The target is a minimum direct gap of 2.7 eV, within 0.1 eV. There are 8 crystals of space group P3m1 to choose from. Candidates are calculated one by one, using vdW-DF-C09 in SIESTA 5.4.2. The geometries were not relaxed in this step. They had been relaxed with PBE before.

No calculation is needed for the mean atomic mass. It is known for every candidate, as listed.

| candidate | mean atomic mass (u) |
|---|---|
| TiSiC2 | 25 |
| Al2AsP | 40 |
| MgZnCdO3 | 42 |
| Al2Ga3BN6 | 30 |
| Si2PbC3 | 50 |
| Y3Al2BN6 | 35 |
| MgZn3O4 | 36 |
| Si2GeC3 | 27 |

Among crystals of space group P3m1, a higher mean atomic mass mostly goes with a smaller minimum direct gap. Earlier results show this. We use it to pick the next candidate.

The first candidate is Al2AsP. Its minimum direct gap comes out at 1.9 eV.

The value is too low. The next crystal, Al2Ga3BN6, has a lower mean atomic mass: 30 u. It gives 2.7 eV.

This crystal meets the target of 2.7 eV. The search is complete.